At what share of Al replaced by Zn does the lattice parameter a of AlN (zinc blende) reach 4.4014 Å, to within 0.0010 Å? We answer this with calculations using PBE in VASP 6.6.1. The settings at which a run can be made are 0, 3.7, 6.25 and 12.5 %, and none besides.

At 12.5 % the calculation gives 4.4299 Å. The opening run, at an extreme setting, gave too high a value. That leaves settings on a single side. Next is 6.25 %, with a result of 4.4163 Å. We moved in the right direction but fell short, and the next run is therefore at 3.7 %. It yields 4.4100 Å. A straight line through the last two runs reaches the target at about 0.2 %. The nearest available setting is 0 %, which gives 4.4011 Å. The value is now close enough to 4.4014 Å, and no further runs are needed.